The question was which share of N replaced by P gave AlB2N3 (I-4m2) a mean nearest-neighbour distance of 1.94 Å, within 0.02 Å. It was answered with calculations using MACE-MPA-0 in MACE. Only the settings 0, 16.7, 50, 83.3 and 100 % were available for the runs.

The first run, at 16.7 %, gave 1.72 Å. The value was below the target. Since one run gave no direction, a second run followed at 50 %, giving 1.76 Å. Continuing in the same direction, the next run was made at 83.3 %. The result was 1.93 Å. The target was reached at 83.3 %, with 1.93 Å, after three runs.